The lattice parameter a of HfGeO4 (Cmmm) as a function of share of O replaced by N, with a search for a target value

Here I determine, with PBE calculations in Quantum ESPRESSO, the share of O replaced by N at which HfGeO4 (Cmmm) has a lattice parameter a of 6.5474 Å within 0.0040 Å. Only the settings 0, 6.25, 12.5 and 25 % can be calculated here.

At 12.5 %, the first result is 6.5781 Å. This is above the target, and one run does not show which way to move. A second run at 6.25 % gives 6.5606 Å. Drawing a straight line through the last two results, I expect the target at about 1.5 %. At 0 %, the nearest setting, I get 6.5487 Å. With this, the search is done. The result is within the tolerance, and it took three runs.